# Finding a given maximum zone-centre phonon frequency without LO shift among crystals of four elements

The aim is to identify, among 12 crystals of four elements, a crystal with a maximum zone-centre phonon frequency without LO shift of 605.87 cm⁻¹ within 10.00 cm⁻¹, calculating the maximum zone-centre phonon frequency without LO shift of one candidate after another with MACE-MPA-0 in MACE.

The following table gives, for each candidate, the bulk modulus obtained in earlier calculations.

```json
[
  {"candidate": "CaEuMn4P4", "structure": "P2/m", "bulk modulus (GPa)": 71.07},
  {"candidate": "TaNbAg2S6", "structure": "Pmc2_1", "bulk modulus (GPa)": 22.39},
  {"candidate": "Ba2ZrGeO6", "structure": "P4/mmm", "bulk modulus (GPa)": 144.38},
  {"candidate": "CoCuIr4O8", "structure": "F-43m", "bulk modulus (GPa)": 146.00},
  {"candidate": "Y2AgAuO4", "structure": "P-6m2", "bulk modulus (GPa)": 105.14},
  {"candidate": "Ga5SbAs2P2", "structure": "R3m", "bulk modulus (GPa)": 63.69},
  {"candidate": "Mg6TeSe4S", "structure": "P3m1", "bulk modulus (GPa)": 45.69},
  {"candidate": "CaZr2PbO6", "structure": "Cmmm", "bulk modulus (GPa)": 150.31},
  {"candidate": "Ga3CuP2Te2", "structure": "P-4m2", "bulk modulus (GPa)": 60.76},
  {"candidate": "Al4Ga4Sb3As5", "structure": "Pm", "bulk modulus (GPa)": 59.60},
  {"candidate": "CrMo3C2N2", "structure": "P-3m1", "bulk modulus (GPa)": 386.31},
  {"candidate": "ScAlIn2N4", "structure": "C2/m", "bulk modulus (GPa)": 186.71}
]
```

Earlier results for crystals of four elements point to a tendency for the maximum zone-centre phonon frequency without LO shift to be higher when the bulk modulus is higher, and the search makes use of this.

Starting with Ga5SbAs2P2, the calculation gives 347.93 cm⁻¹. As the result is too low, the search moves to a higher bulk modulus and takes ScAlIn2N4 (186.71 GPa), which comes out at 564.96 cm⁻¹. To bring the result up, a crystal with a higher bulk modulus is needed, and CrMo3C2N2, with a bulk modulus of 386.31 GPa, gives 610.70 cm⁻¹. The result lies within the allowed deviation from the target, and this crystal ends the search.